**Picking one of the films that contain aluminium by its ionisation energy**

We search 10 films that contain aluminium for an ionisation energy of 5.92 eV, allowing 0.03 eV either way. One candidate at a time, the ionisation energy is calculated with LDA in CP2K 2026.2. Before these calculations, all structures were relaxed with r2SCAN. Earlier calculations provide the band gap of every candidate, as listed here.

| candidate | crystal structure | film | band gap (eV) |
|---|---|---|---|
| AlGaAsP(11-20) | P3m1 | 3.9 Å | 1.907 |
| Al2In2BP5(010) | Cm | 7.7 Å | 1.201 |
| Al4As3P(010) | Cm | 7.9 Å | 1.805 |
| Al2In3As5(11-20) | R3m | 8.4 Å | 1.137 |
| AlGa4Sb5(100) | Imm2 | 8.8 Å | 0.659 |
| GaAlN2(100) | Pca2_1 | 13.6 Å | 2.224 |
| Al2InP3(100) | Imm2 | 5.9 Å | 0.542 |
| Al2GaInN4(010) | Cm | 6.5 Å | 1.598 |
| AlGa3P2N2(010) | Cm | 7.0 Å | 1.562 |
| Al4SbAs3(010) | Cm | 10.3 Å | 0.744 |

Earlier results for films that contain aluminium show that those with a larger band gap mostly have a higher ionisation energy as well. We use this to guide the choice among the candidates.

The search opens with Al2GaInN4(010), whose calculated ionisation energy is 5.86 eV. The value lies below the target, so we turn to Al4As3P(010), whose band gap of 1.805 eV is larger. It comes out at 5.67 eV. Here the rule of thumb did not hold, since Al4As3P(010) moved the result away from the target. The band gap is only part of the picture, and the search continues. We are too low, which points to a crystal with a larger band gap. With 2.224 eV, GaAlN2(100) fits, and it gives 5.94 eV. With that, this crystal meets the target of 5.92 eV, and no further candidates need checking.